Finding the biaxial strain in its plane at which CrCl3 (single layer) reaches a given electron affinity

The task is to find the biaxial strain in its plane at which CrCl3 (single layer) has an electron affinity of 4.844 eV, within 0.010 eV. For this, calculations are made with PBEsol in VASP. For this question, the settings at which runs can be carried out are 0, +1, +2 and +3 %, and no others.

To begin with, a calculation is made at 0 %. It gives 4.703 eV.
The first run was made at an end of the range, and the value obtained was too low. Only the settings on one side therefore remain, so +2 % is tried next. It gives 4.850 eV.
This is within the tolerance, so the search is complete.